A target density and where to find it among crystals that contain sulfur

The task is to find, among 12 crystals that contain sulfur, one with a density of 2.02 g/cm³ (within 0.10 g/cm³). Candidates are calculated one by one using PBE in VASP.

The table below gives the mean atomic mass of each candidate, which is known beforehand.

```
candidate	structure	mean atomic mass (u)
Si2S3	R-3m	30.47
WTeS4	Cmmm	73.28
Zn2S	P-62m	54.27
Zr3S2	P6/mmm	67.56
Be7S	Cmmm	11.89
BeCd2S3	P2_1	55.00
ZrSn2S3	I4/mmm	70.80
Li4HgS3	P3m1	40.57
Sn2TeS	P-6m2	99.27
GaSi2S2	P4_2/mnm	38.00
Mo2Se2S	P6/mmm	76.38
Zn4S	Pm-3m	58.72
```

Earlier results for crystals that contain sulfur show that those with a higher mean atomic mass mostly have a higher density. We use this to choose the next candidate. We start with Si2S3 and get 2.66 g/cm³. The result is too high. We move to Be7S, whose mean atomic mass is lower at 11.89 u, and get 2.06 g/cm³. That fits the target of 2.02 g/cm³. The crystal is found after two runs.